From 10 crystals of space group Pm-3n, find one with a lattice parameter a of 4.9555 Å, to within 0.0200 Å. Candidates are calculated singly with PET-OMat-S in UPET 0.3.1.

For all candidates, the mean atomic mass is given below:

| candidate | mean atomic mass (u) |
|---|---|
| Ti3Cu | 51.8 |
| V3Co | 52.9 |
| Ti3Pt | 84.7 |
| Nb3Pb | 121.5 |
| IrMo3 | 120.0 |
| Nb3Sn | 99.4 |
| Nb3Ge | 87.8 |
| Ta3Sb | 166.2 |
| Nb3Si | 76.7 |
| Zr3Au | 117.7 |

Earlier results for crystals of space group Pm-3n show that those with a higher mean atomic mass mostly have a larger lattice parameter a. This guides the choice of the next candidate.

Candidate one, Nb3Sn, has a lattice parameter a of 5.3298 Å. Above the target: a lower mean atomic mass is needed, and V3Co, at 52.9 u, gives 4.6471 Å. By a linear estimate from the last two results, the target lies at a mean atomic mass near 73.9 u. Closest among the rest is Nb3Si, at 76.7 u, which gives 5.1272 Å. Answer: none of the remaining candidates. To reach the target of 4.9555 Å, the wanted crystal would need a mean atomic mass from 52.9 u to 76.7 u, judging by the results so far and the rule used in the search. No untried candidate lies in that range. The nearest result came from Nb3Si, at 5.1272 Å.